The task is to find which of 13 crystals that contain antimony has an effective hole mass of 1.53 mₑ, within 0.04 mₑ. The effective hole mass is calculated for one candidate at a time with LDA in CP2K 2026.2. The band gap of each candidate is known from earlier calculations and is listed below.

```
candidate             band gap (eV)
Al2Ga4SbAs2P3 (Cm)            0.650
BSb (zinc blende)             0.756
Sc2Sb2Te3S3 (Cm)              0.852
Sb2PI2Cl (Pmc2_1)             0.362
AlGa2Sb3 (P3m1)               0.361
Al2Ga2SbAs3 (Cmm2)            0.480
Al6SbAs5 (P3m1)               0.653
Si3Sb4O12 (I-43d)             3.818
PbSbAsO6 (P-31c)              1.711
Sc4SbAs3Te4Se8 (R3m)          0.308
B4SbAsP2 (Pmm2)               0.702
B5SbAs2P2 (Imm2)              0.470
ZrTiCo2Sb2 (P-4m2)            1.008
```

In earlier work on crystals that contain antimony, crystals with a larger band gap have mostly shown a larger effective hole mass. The next candidate is chosen with this in mind. First, B4SbAsP2 was calculated, giving 0.27 mₑ. The result falls short of the target. The next candidate is therefore Si3Sb4O12, whose band gap is larger at 3.818 eV. Its result was 1.52 mₑ. This identifies the crystal in question, and no further candidates were examined.